Among 11 crystals of space group Pmm2, one is to be found whose band gap equals 1.85 eV within a tolerance of 0.10 eV. The candidates are calculated one after another, with HSE06@PBE in GPAW. All structures used here had been relaxed beforehand, with PBE. The mean atomic mass of each candidate is already known and is listed below.

```
candidate	mean atomic mass (u)
Hf2SiSnO8	52.65
ZnCdHg2SeS3	94.27
CaZr2SnO6	43.72
Al3Ga3P5N	38.25
Cd8Te6SeS	110.99
Zr2SO3	43.75
AlGa3P4	45.01
AlGa3As2P2	55.99
AlInAsP	61.92
CsInSO	73.95
Al5GaAs3P3	43.53
```

The selection is guided by earlier results for crystals of space group Pmm2, in which a higher mean atomic mass mostly accompanies a smaller band gap.

1. A first calculation is made for Zr2SO3, giving 3.31 eV.
2. A value above the target calls for a crystal with a higher mean atomic mass. The choice falls on CsInSO (73.95 u), which yields 1.21 eV.
3. If the last two results are joined by a straight line, the target corresponds to a mean atomic mass of roughly 64.75 u. Among those not yet calculated, AlInAsP (61.92 u) is nearest, and the result is 1.58 eV.
4. From a linear estimate based on the last two results, the target should be met at a mean atomic mass near 53.14 u. The closest candidate left is Hf2SiSnO8, with 52.65 u, for which 5.18 eV is obtained.
5. A straight-line estimate gives a mean atomic mass of approximately 61.22 u for the target. Of the candidates left, AlGa3As2P2 lies nearest, at 55.99 u, and a value of 1.87 eV is found.

This crystal meets the target within the tolerance, and no further candidates are examined after five runs.